Which strain along [010] under uniaxial stress gives HfTiMo2 (P2/m) a mean nearest-neighbour distance of 2.701 Å, within 0.002 Å? Runs with PBEsol in GPAW 26.7.0 are used to find it. Runs are available only at -1.6, -0.8, 0, +0.8 and +1.6 %.

Run one is at 0 % and gives 2.689 Å. So far the result is too low. Because stretching a crystal usually moves its atoms apart, the search moved to +1.6 %. That run gave 2.713 Å.

A straight line through the last two runs reaches the target at about +0.80 %. The nearest available setting is +0.8 %. It gives 2.701 Å. This is within the tolerance of the target, so the search stops.